This section determines the biaxial strain in the (10-10) plane that brings the strain normal to the plane of ZrBeSi (P6_3/mmc) to 1.044 %, to within 0.100 %, using CHGNet 0.3.0 as implemented in the chgnet package. Calculations are available only at the settings -1.5, -0.75, +0.75 and +1.5 %.

The initial run is made at -0.75 % and gives 0.697 %. At this stage the value was too low. It is known that a crystal that is stretched in a plane usually gets thinner across it. The search therefore turned to -1.5 %, and the result was 1.368 %. No setting satisfies the tolerance in this case. The results for -1.5 % and -0.75 %, which are neighbours among the available settings, bracket the target of 1.044 % without either coming close enough. The best of them is -1.5 %, with 1.368 %. On a straight line between the two results, the target corresponds to about -1.14 %.